Suppose we want the lattice parameter c of LaZrNO2 (Pmma) to be 6.023 Å, within 0.005 Å. At which pressure does this happen? We find out through calculations with SevenNet-l3i5, run in SevenNet. Only 0, 2.5, 5 and 10 GPa are available as settings for the runs, and any answer must be chosen from among them.

We begin with a first run at 0 GPa, which gives 6.081 Å. Since the result so far is too high and since pressure usually shortens the lattice parameters, the sensible next step is 5 GPa. Running it gives 6.026 Å. This is close enough to 6.023 Å to count as a match, so no further runs are needed. In total we made two runs.